**Pressure and the mean nearest-neighbour distance of Rb2S (antifluorite)**

This section asks one question. What pressure gives Rb2S (antifluorite) a mean nearest-neighbour distance of 3.1702 Å, within 0.0100 Å? Runs with LDA in ABINIT settle it. We can compute results at 0, 2, 4 and 6 GPa, and at no other setting.

We start at 0 GPa. The result is 3.2579 Å. A value that is too high calls for a change of setting. Since pressure usually brings the atoms closer together, the change went toward 4 GPa. This gave 3.1087 Å. By a linear estimate from the last two runs, the target lies near 2.4 GPa. The closest setting is 2 GPa. Its result is 3.1719 Å. This is within the tolerance, and the search ends.